This memo tracks a search on SiO2 (P3_121). The pressure is varied until the lattice parameter a is 4.776 Å within 0.020 Å. All runs use PBEsol in VASP. Results can be obtained only for 0, 2, 4 and 8 GPa.

First run, at 8 GPa: 4.654 Å. Current result: too low. From physics, pressure usually shortens the lattice parameters. So the search moves to 2 GPa. Result: 4.858 Å.

By a straight line through the last two results, the target lies at about 4.4 GPa. Closest setting: 4 GPa. It gives 4.779 Å. That meets the target of 4.776 Å within the tolerance. No further runs are needed.